# Searching among crystals of space group I4mm for a chosen effective electron mass

This study searches among 9 crystals of space group I4mm for one with an effective electron mass of 0.313 mₑ, to within 0.020 mₑ, calculating candidates one by one with r2SCAN+rVV10 in VASP. For each candidate, the band gap has been computed before. The following table lists these values.

```
candidate    band gap (eV)
SrPb3O4               2.16
YScGaN3               1.03
Sr3PbO4               2.59
HfWO5                 1.95
MgCdPb2O4             0.56
SnPb3O4               0.96
Mg5CdPb6O12           1.56
ZrWO5                 1.82
WSnO5                 2.57
```

In earlier results for crystals of space group I4mm, candidates with a larger band gap have mostly had a larger effective electron mass. This is used here to narrow the choice.

The first calculation, for ZrWO5, yields an effective electron mass of 0.467 mₑ. As the result exceeds the target, we turn to a crystal with a smaller band gap, namely Mg5CdPb6O12 (1.56 eV), which yields 0.425 mₑ. A straight line through the last two results puts the target at a band gap of about 0.87 eV. Of the crystals left, SnPb3O4 comes nearest (0.96 eV), and it gives 0.307 mₑ. This crystal meets the requirement, and the search is complete after three runs.